This search asks at which pressure Si7Ge (Pmm2) reaches a minimum direct gap of 0.617 eV, within 0.004 eV. ABINIT with PBE supplies the values. The crystal structures come from an earlier relaxation with PBEsol. Only the settings 0, 1, 2, 3 and 4 GPa are available for a run, and the search stays within them.

The first run, at 0 GPa, gives 0.657 eV.

The search starts at the end of the available range, but the value there is too high. As a result, every remaining candidate lies on one side, and 2 GPa comes next. It yields 0.615 eV.

With this value inside the tolerance, no further run is needed.